The shear strain between [010] and [100] is varied until the minimum direct gap of AlGa3SbAs3 (Cm), calculated with HSE06@PBE in GPAW, lies within 0.002 eV of 1.067 eV. The crystal structures come from an earlier relaxation with PBEsol. The choice is limited to 0, +1.8, +3.6 and +5.4 %, since runs are possible only there.

The first result, at +5.4 %, is 0.979 eV. Too low at the end of the range: the first run leaves only one side to search. Running +3.6 % next gives 1.027 eV.

By a straight line through the last two points the target lies at about +2.1 %. The run at +1.8 %, nearest to it, gives 1.060 eV. Since the last step fell short, the search moves on to 0 %, which gives 1.071 eV. No setting meets the target of 1.067 eV. It lies between the results for 0 % and +1.8 %, and the closer of these is 0 % with 1.071 eV. Linear interpolation places the target near +0.7 %.

The following table gives every run in the sequence in which it was carried out.

| strain (%) | minimum direct gap (eV) |
|---|---|
| 5.4 | 0.979 |
| 3.6 | 1.027 |
| 1.8 | 1.060 |
| 0 | 1.071 |